## ZnS (zinc blende) with the biaxial strain in the (001) plane varied to match a required minimum direct gap

The exercise asked at which biaxial strain in the (001) plane the minimum direct gap of ZnS (zinc blende) reached 3.254 eV, within 0.020 eV. Calculations with G0W0@LDA in ABINIT were used to answer it. Before these calculations, the crystal structures had been relaxed with PBEsol. Only -1, 0, +1 and +2 % were open to calculation, so the answer had to be chosen from among these values.

At +2 %, the first calculation gave 3.208 eV.

With the first run at the end of the available range and its result too low, every remaining candidate lay on one side. We took +1 % next and obtained 3.298 eV. The settings +1 % and +2 % were neighbours, and the target of 3.254 eV lay between their results. Neither result fell within the tolerance, so the search ended without a match. The closer of the two was +1 %, with 3.298 eV. A straight line between the two results reached the target at about +1.5 %.